### Which of the crystals that contain tin has the required Debye temperature

Our task is to find, among 11 crystals that contain tin, a crystal whose Debye temperature equals 258.63 K within 10.00 K. Calculations with MACE-MPA-0 in MACE 0.3.16 are carried out for one candidate at a time.

The known values of the mean atomic mass for the candidates are given in the following table.

| candidate | mean atomic mass (u) |
|---|---|
| Al2Ga2SnO8 (C2/m) | 33.85 |
| HfTi2SnO8 (P2) | 43.41 |
| NiCu2Sn (Cmcm) | 76.12 |
| MnAg2SnS4 (I-42m) | 64.70 |
| Ba2CaSn3O9 (P4/mmm) | 54.32 |
| MgZn2SnO4 (Pm) | 42.22 |
| Ge3Sn2C (P3m1) | 77.89 |
| Ge4SnSe5 (R-3m) | 80.41 |
| ZrWSn2S8 (C2/m) | 64.08 |
| Si2GeSn3O12 (P1) | 37.61 |
| LiCuSn (P6_3/mmc) | 63.07 |

The choice is guided by a tendency seen in earlier results for crystals that contain tin: a higher mean atomic mass mostly goes with a lower Debye temperature.

For Si2GeSn3O12, the first candidate, the Debye temperature is found to be 273.70 K. The value lies above the target, which points to a crystal with a higher mean atomic mass. For MgZn2SnO4, with 42.22 u, the result is 273.61 K. As the result is too high, we proceed to HfTi2SnO8, whose mean atomic mass of 43.41 u is higher. The calculation gives 423.87 K. The result for HfTi2SnO8 does not follow the expected tendency, moving away from the target. We conclude that the mean atomic mass is not all that counts and carry on. Since the value is too high, the next candidate should have a higher mean atomic mass. We choose ZrWSn2S8 (64.08 u), which gives 263.61 K. The value is within the tolerance of the target, and this crystal is the one sought.